This memo tracks a search on NbWSi4 (I4_1/amd). The thickness of a film with (001) faces is varied until the density of states near the Fermi level is 1.025 states/eV per atom within 0.030 states/eV per atom. All runs use PBE in GPAW. The crystal structures were relaxed beforehand with PBEsol. Runs are possible at 4, 8, 12 and 16 Å only.

At 16 Å, the first calculation gives 0.361 states/eV per atom. The first run used a setting at the end of the range. Its result was too low. Only settings on one side remain. The next run uses 12 Å. It gives 0.422 states/eV per atom.

Moving the right way, but not yet there. Next run: 8 Å. It gives 0.424 states/eV per atom. The change helped but fell short. A run further out, at 4 Å, gives 1.024 states/eV per atom. Result accepted: 4 Å, with 1.024 states/eV per atom. Total: four runs.